### Target minimum direct gap in crystals that contain tin

Among 10 crystals that contain tin, one with a minimum direct gap of 0.7 eV, within 0.1 eV, is sought. The minimum direct gap is obtained with PBEsol in VASP, one candidate per run. The following table gives the known mean atomic mass of each candidate.

```
candidate,structure,mean atomic mass (u)
SnCS4,C2/m,43
Ge3SnO8,R-3,39
Cs2SnPbBr6,P4/m,107
GeSn3O8,Pmmm,46
CsTlSn2Cl6,P4/mmm,79
Cs2SnI3Br3,Fmm2,112
ZnAl2SnN4,Pm,37
Ba3SrSn4O12,Pmm2,58
HfSi2SnO8,I-4m2,40
Ge5SnN8,I-4,42
```

The candidates are crystals that contain tin. For such crystals that contain tin, earlier results link a higher mean atomic mass with a smaller minimum direct gap in most cases. The choice relies on this link.

The first calculation, for CsTlSn2Cl6, yields a minimum direct gap of 0.5 eV. To bring the value up, GeSn3O8 is calculated next, with a lower mean atomic mass of 46 u. It yields 0.7 eV. This crystal meets the target, which ends the search.